Let's find a crystal among 9 crystals that contain zinc whose band gap is 2.15 eV, within 0.08 eV. We run VASP with PBEsol on one candidate at a time. The geometry of each crystal comes from an earlier relaxation with PBE. To guide the choice we have the mean atomic mass for all candidates, as listed here.

```
candidate           mean atomic mass (u)
MnZnSeS (Cm)                          58
MgZn3CdTe5 (R3m)                      97
ZnNiSn8 (C222)                       107
TiZnSn (P6_3/mmc)                     77
MgZn5Cd2Te8 (P3m1)                   100
ZnNi (R-3m)                           62
Mg2ZnCdS4 (Cm)                        44
ZnCdSb4 (F222)                       111
MgZn2S3 (P3m1)                        42
```

Among crystals that contain zinc, earlier results show that a higher mean atomic mass mostly comes with a smaller band gap. This guides which candidate we try next.

We begin with MgZn3CdTe5. The calculation gives 0.75 eV. This is below the target. The next crystal is MnZnSeS, whose mean atomic mass of 58 u is lower. It gives 1.27 eV. As the result falls short of the target, MgZn2S3, with a lower mean atomic mass of 42 u, is calculated next and gives 2.12 eV. This is the one, so we stop the search here.